Which of 12 crystals of space group Fm-3m that contain oxygen has a refractive index of 2.254, within 0.030? The refractive index is calculated with PBEsol in VASP 6.6.1, one candidate at a time.

Known values of band gap from earlier calculations:

```
candidate  band gap (eV)
Ba2ZnWO6            2.94
Rb2TaNbO6           1.69
Ba2NaIO6            2.45
Cs2TaNbO6           1.52
Ba2TaAsO6           2.19
Sr6HfO8             3.64
Sr2ScTaO6           3.12
Sr2TaAlO6           3.59
SrTi2PbO6           1.91
LaPb2PO6            2.03
TaAlPb2O6           2.62
Ca2TaAlO6           3.54
```

The choice is guided by earlier results for crystals of space group Fm-3m that contain oxygen: where the band gap is larger, values of refractive index are mostly lower.

1. The first candidate is Sr2TaAlO6, with a refractive index of 2.099.
2. That is too low, so a crystal with a smaller band gap comes next: Sr2ScTaO6, with 3.12 eV. It gives 2.178.
3. A linear estimate from the last two results points to a band gap of about 2.67 eV. The nearest remaining candidate is TaAlPb2O6, at 2.62 eV, which gives 2.568.
4. Through the last two results, a straight line meets the target near a band gap of 3.02 eV. Ba2ZnWO6, with 2.94 eV, is closest of those left and gives 2.234.

Being close enough to 2.254, this crystal ends the search.